To find the biaxial strain in the (001) plane at which BaHgPb (C2/m) has a mean nearest-neighbour distance of 3.1672 Å (within 0.0020 Å), I did a series of PBEsol runs with VASP. I should mention that I'm limited to 0, +1.5, +3 and +4.5 %, and runs at any other setting aren't possible.

The first run, at +3 %, gave 3.1889 Å.

Because stretching a crystal usually moves its atoms apart, a value that is too high tells you which side of the range to search. I therefore went to +1.5 % and got 3.1770 Å.

Going by a straight line through the two most recent runs, the target should lie near +0.3 %. I used the nearest available setting, 0 %, which gave 3.1658 Å.

That falls within the tolerance, so no further runs were needed.